**Target volume per atom of TaVO5 (Pmn2_1): search over the biaxial strain in the (100) plane**

At which biaxial strain in the (100) plane does TaVO5 (Pmn2_1) reach a volume per atom of 13.794 Å³, within 0.050 Å³? This is answered with PBE calculations in the unnamed code. Only the settings -3, -1.5, 0, +1.5 and +3 % are available for calculation.

Run 1 is at -1.5 % and gives 13.083 Å³. The search has so far given a value that is too low. We used the fact that stretching a crystal usually gives it more volume to choose the next setting. That setting is +1.5 %. The result is 13.574 Å³. A linear estimate from the last two runs places the target near +2.8 %. The run at +3 %, the nearest available setting, gives 13.821 Å³. This is within the tolerance. The search is complete.

All runs described above are collected in the following table in chronological order.

```
strain (%)  volume per atom (Å³)
-1.5                      13.083
1.5                       13.574
3                         13.821
```